Data for crystals of space group P2_1: locating a given volume per atom

Calculations with SevenNet-l3i5+D3(BJ) in SevenNet are used to find, among 11 crystals of space group P2_1, one whose volume per atom is 9.580 Å³ within 0.300 Å³. Candidates are taken one at a time. The search is guided by the mean atomic mass, known for all candidates and given below.

\begin{tabular}{lr}
\hline
candidate & mean atomic mass (u) \\
\hline
Co2SiGe & 54.65 \\
Ru2SiGe & 75.71 \\
CrI2 & 101.93 \\
ZrTiO4 & 33.85 \\
H6SeC8 & 12.07 \\
H6C8O & 7.88 \\
ZrHfO4 & 55.62 \\
HfTiO4 & 48.39 \\
SiGeO4 & 27.45 \\
BaSrSn2O4 & 65.80 \\
H6C8S & 8.95 \\
\hline
\end{tabular}

In earlier results for crystals of space group P2_1, a larger volume per atom was mostly found where the mean atomic mass was higher. This relation, limited to crystals of space group P2_1, is used to select candidates.

1. First, ZrTiO4 is calculated, giving a volume per atom of 10.768 Å³.
2. This is too high, so the next candidate has a lower mean atomic mass: SiGeO4, with 27.45 u. It gives 15.210 Å³.
3. With SiGeO4 the result moves the wrong way, so the mean atomic mass is only a rough guide. The search continues from here. Since the result exceeds the target, H6C8O is chosen next for its lower mean atomic mass of 7.88 u. Its value is 9.790 Å³.

Being within the tolerance, this crystal satisfies the search, and no further candidates are examined.